**The biaxial strain in the (0001) plane at which HfMoSe4 (P-3m1) reaches a target density**

At which biaxial strain in the (0001) plane does the density of HfMoSe4 (P-3m1) come to 7.307 g/cm³, within 0.010 g/cm³? We determine this with PBE+D3(BJ) in VASP 6.6.1. The available settings are -0.75, 0, +0.75 and +1.5 %, and no others.

At 0 %, the first run yields 7.478 g/cm³.

The current result is too high. It is known that stretching a crystal usually lowers its density. The search accordingly steps to +1.5 %, where the value becomes 7.305 g/cm³.

This is close enough to the target of 7.307 g/cm³, which ends the search after two runs.